Determination of the biaxial strain in the (111) plane that yields a prescribed maximum zone-centre phonon frequency without LO shift in Si (diamond)

Calculations with PBEsol in ABINIT are used to find the biaxial strain in the (111) plane for which Si (diamond) attains a maximum zone-centre phonon frequency without LO shift of 501.37 cm⁻¹, to within 1.00 cm⁻¹. The settings considered here are restricted to -2, -1, 0, +1 and +2 %.

The first run, at -2 %, yields 527.00 cm⁻¹.

The first calculation used the setting at one end of the range and gave a value above the target. The search was accordingly restricted to the remaining side, where -1 % yielded 518.51 cm⁻¹.

A straight line through the last two runs reaches the target at about +1.0 %. The nearest available setting, +1 %, gives 505.11 cm⁻¹.

From a straight line through the two most recent results, the target is expected at about +1.6 %. The run is made at +2 %, the nearest available setting, and gives 501.34 cm⁻¹.

The result is therefore sufficiently close to the target of 501.37 cm⁻¹, and no further runs were needed.